Looking through crystals that contain lead for the right volume per atom

Among 12 crystals that contain lead, we are looking for a volume per atom of 14.14 Å³, within 0.70 Å³, calculating one candidate after another with PBEsol in the unnamed plane-wave code. Below is the mean atomic mass for every candidate, known before the search starts.

| candidate | structure | mean atomic mass (u) |
|---|---|---|
| BaCaWPbO6 | I-4 | 66.4 |
| Cs2GePbBr6 | Fm-3m | 102.5 |
| FePdPb4 | I422 | 165.2 |
| Sn2PbO4 | P4_2/mbc | 72.7 |
| Hf3SnPb2O9 | P-3m1 | 80.8 |
| PbTiO3 | I4/mcm | 60.6 |
| GePbC2 | P3m1 | 76.0 |
| HfAu2PbO4 | P-3m1 | 105.5 |
| Pb3Se2S | Immm | 135.3 |
| Li2WPbO6 | P4/m | 50.1 |
| CaZr2PbS6 | Pmm2 | 62.2 |
| ZnGePbSe4 | I-4 | 94.4 |

In earlier results for crystals that contain lead, those with a higher mean atomic mass have tended to show a larger volume per atom, and we use that to choose the next candidate.

We began with ZnGePbSe4, whose volume per atom comes out at 28.85 Å³.

That is too high, so we moved to a crystal with a lower mean atomic mass: Li2WPbO6, at 50.1 u. It gives 11.97 Å³.

The straight line through the last two results reaches the target at a mean atomic mass of about 55.8 u, so PbTiO3, with 60.6 u, is next. It comes out at 12.03 Å³.

That is too low, so we moved to a crystal with a higher mean atomic mass: Sn2PbO4, at 72.7 u. It gives 17.72 Å³.

A linear estimate from the last two results points to a mean atomic mass near 65.1 u. The nearest remaining candidate is BaCaWPbO6 (66.4 u), which gives 14.22 Å³.

So this is the crystal we were looking for, and the search ends after five runs.